### Among crystals that contain zinc, a crystal with the wanted effective electron mass

The task is to find, among 13 crystals that contain zinc, a crystal with an effective electron mass of 0.279 mₑ within 0.020 mₑ. We calculate one candidate after another with PBE, using CP2K. Before these calculations, we relax the crystal structures with PBEsol.

The following table shows the band gap of the candidates, which earlier calculations provide.

```
candidate	band gap (eV)
K8ZnHgAs2P2 (Pm)	0.93
Zn2GeO3 (Imm2)	0.93
MgZn2CdO4 (P2/m)	0.57
Zn4CdSeS4 (R3m)	1.45
Mg6ZnS7 (R-3m)	1.90
MgZn4Cd3O8 (Pm)	0.39
Zn4SiSnO8 (I-4)	1.86
Zn3CdHgS5 (R3m)	0.76
ZnGa4CdSe8 (C2)	1.10
Zn8Cd2TeSeS8 (Pm)	0.63
ZnCdSiTe4 (Ama2)	1.38
Sc4ZnCdSe8 (C2)	1.87
Mg3Zn3Se2S4 (R3)	2.13
```

For crystals that contain zinc, earlier results link a larger band gap to a larger effective electron mass in most cases, and this guides the choice. Our first calculation treats MgZn4Cd3O8 and gives an effective electron mass of 0.115 mₑ. With the result below the target, we turn to a larger band gap. The candidate Zn8Cd2TeSeS8 has a band gap of 0.63 eV and gives 0.145 mₑ. The last two results suggest, by a straight line, a band gap of about 1.70 eV for the target. Among the candidates left, Zn4SiSnO8 (1.86 eV) is nearest, and its result is 0.264 mₑ. This matches 0.279 mₑ within the tolerance, so the search ends here after three runs.